Among 12 crystals of three elements, which one has a maximum zone-centre phonon frequency without LO shift of 334 cm⁻¹, within 7 cm⁻¹? r2SCAN calculations in GPAW are run for one candidate at a time. Known bulk modulus, taken from earlier calculations, per candidate:

\begin{tabular}{lrr}
\hline
candidate & structure & bulk modulus (GPa) \\
\hline
GaAgTe2 & I-42d & 46.77 \\
AlIn2As3 & I-4m2 & 63.72 \\
NaCuS & P4/nmm & 55.14 \\
LiIn2Rh & Heusler & 101.45 \\
Y4As2Se3 & P-6m2 & 60.27 \\
Al2BiAs & P3m1 & 57.06 \\
Li2InNi & F-43m & 61.43 \\
Hg3Se2S & I-4m2 & 52.27 \\
CaMgGe & half-Heusler & 45.26 \\
BaCd2P2 & P-3m1 & 56.66 \\
ZnCd2Te3 & I-4m2 & 43.21 \\
Rb2PtI6 & Fm-3m & 12.07 \\
\hline
\end{tabular}

For crystals of three elements, bulk modulus and maximum zone-centre phonon frequency without LO shift mostly rise together: a higher bulk modulus, a higher maximum zone-centre phonon frequency without LO shift. This guides which candidate comes next.

The search starts with ZnCd2Te3. The result is 173 cm⁻¹.

The result is below the target. LiIn2Rh has a higher bulk modulus (101.45 GPa) and is tried next. It gives 333 cm⁻¹.

This is the crystal searched for. The search ends.